Search over pressure for a given lattice parameter a in ZnCdSe2 (P-4m2)

The aim is to find the pressure at which the lattice parameter a of ZnCdSe2 (P-4m2) comes to 4.083 Å, within 0.006 Å, using PBEsol calculations in VASP. Calculations can be carried out only at the following settings: 0, 2, 4 and 6 GPa.

A first run at 0 GPa yields 4.125 Å. So far the result is too high, and pressure usually shortens the lattice parameters. This points to 4 GPa as the next setting, which yields 4.039 Å. Next, a linear estimate through the last two runs gives about 2.0 GPa, so the run is made at 2 GPa, the nearest available. It gives 4.079 Å. Here the result falls within the tolerance, which concludes the search.